### Finding a crystal with a chosen band gap among crystals of space group C2

Which of these 13 crystals of space group C2 has a band gap of 5.5 eV, within 0.2 eV? We calculate the band gap with HSE06 in VASP 6.6.1, one candidate at a time. The structures used here had already been relaxed with another method, PBEsol.

We do know one thing in advance: the mean atomic mass of each candidate, listed below.

```
candidate,mean atomic mass (u)
TiSnO4,38.4
HfTiO4,48.4
HfSi4GeO12,30.9
Zr2HfSi2PbO12,45.3
Cu3AgHg2Sn2Te8,122.4
ScInSi2O7,29.8
Si3SnO8,27.6
KAgSb2S4,64.8
MgGa2Te2Se2,82.4
Cd2CuAg3Sn2Se8,92.6
MgZnHg2Se4,100.8
Fe2Cu2Te3S,81.7
Al2Cu2Te3S,74.5
```

Earlier results for crystals of space group C2 suggest a trend: a higher mean atomic mass usually comes with a smaller band gap. The choice of candidates follows this trend. Our first calculation is for Al2Cu2Te3S, with a result of 2.0 eV. To bring the result up, we pick a crystal with a lower mean atomic mass, namely Si3SnO8 at 27.6 u. The calculation gives 5.4 eV. This crystal is the one we were looking for, since its result lies within the tolerance of the target.